A target band gap of 1.961 eV, with a tolerance of 0.020 eV, is set for MgZn2S3 (P3m1). The required biaxial strain in the (0001) plane is located by calculations with LDA in VASP. Only the settings 0, +1, +2 and +3 % are available for runs.

The initial calculation is performed at +2 % and yields 2.097 eV.

The value lies above the target. To establish the direction, a further run is made at +3 %, which gives 1.969 eV.

The tolerance is met, and the search is concluded after two runs.